Using PBEsol in SIESTA, we determined the pressure required for the volume per atom of CaMgTe2Se8 (I-4) to equal 25.27 Å³ within 0.10 Å³. Runs are available at 0, 2, 4 and 8 GPa and at no other settings.

The first run was performed at 0 GPa and gave 26.11 Å³. The current result was too high, and given that pressure lowers the volume per atom, the appropriate next setting was 4 GPa. This run returned 24.52 Å³.

The last two results, joined by a straight line, point to about 2.1 GPa. A calculation at the nearest available setting, 2 GPa, gave 25.24 Å³. The result is within the tolerance, and no further runs were needed. In total the search took three runs.